The aim is to determine at which biaxial strain in the (001) plane the mean nearest-neighbour distance of Cd2HgTe3 (I-4m2) reaches 2.801 Å, within 0.001 Å. This is addressed with calculations at the Stillinger-Weber level in LAMMPS 22 Jul 2025. Calculations are available only at -2.4, -1.6, -0.8 and 0 %.

Starting at -0.8 %, the calculation gives 2.795 Å. Stretching a crystal usually moves its atoms apart, as is known. As the value so far is too low, the search continues with 0 %, which produces 2.801 Å. With this result inside the tolerance, the search is complete after two runs.